**Finding the strain along [11-20] under uniaxial stress that gives Al4Se3S (P3m1) a chosen transverse strain**

We seek the strain along [11-20] under uniaxial stress at which Al4Se3S (P3m1) has a transverse strain of -0.154 %, within 0.030 %. The calculations use PET-OMAD-S+D3(BJ) in UPET 0.3.1. The search is limited to the settings -1, -0.5, +0.5 and +1 %.

First run: at -0.5 %, the value is 0.126 %.

The value so far is too high. We know that a crystal that is stretched in one direction usually shrinks across it. The next setting is therefore +0.5 %. It gives -0.146 %.

The result is close enough to -0.154 %. No further run is needed.